We ask at which pressure the maximum zone-centre phonon frequency without LO shift of BaTiO3 (Amm2) reaches 532.0 cm⁻¹, within 2.0 cm⁻¹, and answer this with calculations using PBE in VASP. Only the settings 0, 3, 6 and 9 GPa enter the calculations, so the answer must come from among them.

At 9 GPa, the first calculation yields 512.1 cm⁻¹.
The initial run, at the extreme setting, undershoots. Since nothing lies further out, the search continues inward with 6 GPa, which returns 518.9 cm⁻¹.
The linear estimate from the last two runs points to about 0.2 GPa. We run the nearest available setting, 0 GPa, and obtain 551.4 cm⁻¹.
A linear estimate places the target at about 3.6 GPa. Taking the nearest available setting, 3 GPa, we obtain 531.2 cm⁻¹.
With this result inside the tolerance, the search concludes.